Transverse strain of Bi6Te5Se (P3m1) as a function of strain along [1-100] under uniaxial stress

The search determines the strain along [1-100] under uniaxial stress at which the transverse strain of Bi6Te5Se (P3m1) reaches -0.32 % to within 0.07 %, using PBE+D3(BJ) calculations in VASP. The runs are restricted to -2, -1, +1 and +2 %.

The search starts at +2 %, with -0.68 %.
With the current value too low, the search moves to +1 %, because a crystal that is stretched in one direction usually shrinks across it. This setting gives -0.36 %.
The result matches the target of -0.32 % within the tolerance, so the search ends after two runs.